Among 12 crystals that contain magnesium, we calculate the Young's modulus of one candidate at a time with WC in SIESTA 5.4.2, looking for one within 9 GPa of 61 GPa.

Earlier calculations already give the mean nearest-neighbour distance of each candidate, as listed below.

| candidate | structure | mean nearest-neighbour distance (Å) |
|---|---|---|
| Mg5Cd3Se8 | P222 | 2.59 |
| Mg3ZnO4 | R-3m | 2.12 |
| Mg8Si3Ge | Pm-3m | 2.76 |
| Mg3SeO2 | P-3m1 | 2.30 |
| Mg2Si | antifluorite | 2.76 |
| MgZn2Se3 | I-4m2 | 2.49 |
| MgO | rock salt | 2.12 |
| MgZnO2 | P-4m2 | 1.98 |
| MgPd | P4/mmm | 2.74 |
| Mg3Sn2As2O2 | I4/mmm | 2.46 |
| CaMg2Bi2 | P-3m1 | 3.01 |
| Mg3BN3 | P4/mmm | 1.78 |

Previous results give us a rule of thumb for crystals that contain magnesium. When their mean nearest-neighbour distance is larger, their Young's modulus is mostly lower, and this guides the choice. We start with Mg3SeO2, which comes out at 129 GPa. The value lies above the target. A crystal with a larger mean nearest-neighbour distance should help, so Mg5Cd3Se8 (2.59 Å) is next, giving 41 GPa. On a straight line through the last two results, the target falls at a mean nearest-neighbour distance of about 2.52 Å. So we try MgZn2Se3, the closest one left at 2.49 Å, and get 52 GPa. With this result, the search is over: this is the crystal we wanted, found after three runs.